Goal: a volume per atom of 17.28 Å³ for WS2 (R3m), within 0.01 Å³, by adjusting the strain along [0001] under uniaxial stress. Calculations: PBE+D3(BJ), the unnamed code. I have -1.5, -1, -0.5 and 0 % to choose from when setting up runs, and nothing in between.

I began with 0 % and got 17.39 Å³.

The result so far is too high. Since stretching a crystal usually gives it more volume, I moved to −0.5 %, which gives 17.28 Å³.

This lies within the tolerance, which ends the search after two runs.